Goal: a lattice parameter a of 5.43 Å, within 0.06 Å. Candidates: 11 crystals with the cubic perovskite structure. Method: PBEsol in VASP, one candidate per run. The mean atomic mass is already known for each candidate. The table lists it.

| candidate | mean atomic mass (u) |
|---|---|
| PbTiO3 | 60.61 |
| KCaCl3 | 37.11 |
| SrTlI3 | 134.54 |
| MgPbS3 | 65.54 |
| AgPdF3 | 54.26 |
| SrNbO3 | 45.70 |
| CaTlH3 | 49.50 |
| CaLiF3 | 20.80 |
| BaCeO3 | 65.09 |
| BaFeO3 | 48.23 |
| KZnF3 | 32.29 |

We use a trend from earlier results. In crystals with the cubic perovskite structure, the lattice parameter a is mostly larger when the mean atomic mass is higher. We calculate BaFeO3 first. It gives 3.94 Å. This is too low. So the next crystal should have a higher mean atomic mass. We take SrTlI3, with mean atomic mass 134.54 u. It gives 6.27 Å. Too high. We move to a lower mean atomic mass and pick MgPbS3, whose mean atomic mass is 65.54 u. This gives 5.08 Å. The search ends here without a match. The results so far and the search rule place the wanted mean atomic mass between 65.54 u and 134.54 u. No untried candidate falls in that range. The closest result is that of MgPbS3, at 5.08 Å.